The task is to find which of 9 crystals that contain zirconium has a formation energy of −1.19 eV/atom, within 0.03 eV/atom. The formation energy is calculated for one candidate at a time with PET-OMat-S in UPET.

Earlier calculations give the mean nearest-neighbour distance of each candidate, listed in the table below.

```
candidate          mean nearest-neighbour distance (Å)
ZrNi5 (F-43m)                                     2.49
Zr2HfAlN (Cmcm)                                   2.38
Zr2HfTaSi4 (Pmm2)                                 2.68
Zr3HfC4 (Pm-3m)                                   2.35
LiZr (P4/nmm)                                     3.02
Zr3Nb2WN6 (Cmmm)                                  2.22
ZrNi6Si4 (P-6m2)                                  2.32
Zr2AlN (P6_3/mmc)                                 2.45
Zr2WN3 (P-3m1)                                    2.24
```

Among crystals that contain zirconium, a larger mean nearest-neighbour distance has mostly gone with a higher formation energy in earlier results, and the search uses this to choose the next candidate. The search begins with Zr2HfTaSi4, whose formation energy is −0.44 eV/atom. Too high, so we choose a smaller mean nearest-neighbour distance. The next candidate is Zr3Nb2WN6 (2.22 Å), which gives −1.18 eV/atom. Its result is within the tolerance, so the search stops here with this crystal as the answer.